## Finding a target ionisation energy within films with (010) faces

Which of 8 films with (010) faces has an ionisation energy of 5.67 eV, within 0.06 eV? The ionisation energy is calculated for one candidate at a time with optB88-vdW in SIESTA. Relaxation of the crystal structures had been carried out earlier, with PBE. For each candidate, the band gap from earlier calculations is given in the table below.

```json
[
  {"candidate": "ScAlGaN3(010)", "crystal structure": "Imm2", "film": "6.6 Å", "band gap (eV)": 1.932},
  {"candidate": "Ta2O5(010)", "crystal structure": "Cmmm", "film": "6.6 Å", "band gap (eV)": 1.795},
  {"candidate": "SiGe5(010)", "crystal structure": "Imm2", "film": "12.1 Å, H-capped", "band gap (eV)": 0.679},
  {"candidate": "MgZnO2(010)", "crystal structure": "Cm", "film": "6.6 Å", "band gap (eV)": 2.257},
  {"candidate": "Al2GaP3(010)", "crystal structure": "Cc", "film": "17.5 Å", "band gap (eV)": 1.189},
  {"candidate": "BaGa2As2(010)", "crystal structure": "P2_1/c", "film": "20.2 Å", "band gap (eV)": 0.668},
  {"candidate": "Sc3InN4(010)", "crystal structure": "C2/m", "film": "8.1 Å", "band gap (eV)": 0.397},
  {"candidate": "AlGa2As3(010)", "crystal structure": "Imm2", "film": "6.1 Å", "band gap (eV)": 0.459}
]
```

Among films with (010) faces, a larger band gap has mostly gone together with a higher ionisation energy in earlier results, and the choice of candidates is guided by this.

We start with Al2GaP3(010), which gives 5.57 eV.

Since the result is too low, the next candidate should have a larger band gap. We choose Ta2O5(010), with 1.795 eV, and obtain 5.69 eV.

This value agrees with the target of 5.67 eV within the tolerance, so this crystal is the one looked for.